We look for the shear strain between [001] and [110] at which NiSi2 (fluorite) has a maximum zone-centre phonon frequency without LO shift of 334 cm⁻¹, within 1 cm⁻¹. The runs use PBEsol in the unnamed plane-wave code. Only the following settings are available for calculation: 0, +1.5, +3 and +4.5 %.

First run: +1.5 %, result 336 cm⁻¹.
Since the value exceeds the target and one run gives no direction, the next run is at 0 %. The result is 331 cm⁻¹.
No setting meets the tolerance. The target 334 cm⁻¹ lies between the results for 0 % and +1.5 %, which are neighbours, but neither result is close enough. The closest is +1.5 %, with 336 cm⁻¹. A straight line between the two results reaches the target at about +0.9 %.